Here we search 10 crystals of space group Pm for a Young's modulus of 346 GPa, allowing 9 GPa either way. Every calculation is a MACE-MPA-0 run in MACE, made for one candidate before moving on.

We begin with the volume per atom of each candidate, known from previous calculations and set out below.

```
candidate   volume per atom (Å³)
Zn3Ag3GeSn                 18.18
Pt7IrSi8                   15.10
ZrHfTi4N6                  10.46
Ni3PdGe4                   14.42
TaPt7Si8                   15.38
Cu3AgRh2                   13.85
Ni7PdSi8                   12.42
Zr3TiAl3Ga                 18.42
NbSi2GeO8                   9.56
ScGa3In4N8                 14.23
```

For crystals of space group Pm, earlier results indicate that the Young's modulus is mostly lower where the volume per atom is larger. We let this steer the search.

The search opens with Zn3Ag3GeSn, which gives 21 GPa. The target has not been reached, and so the next choice is NbSi2GeO8, with a smaller volume per atom (9.56 Å³). This gives 348 GPa. With this result we have found the crystal sought, and the search ends.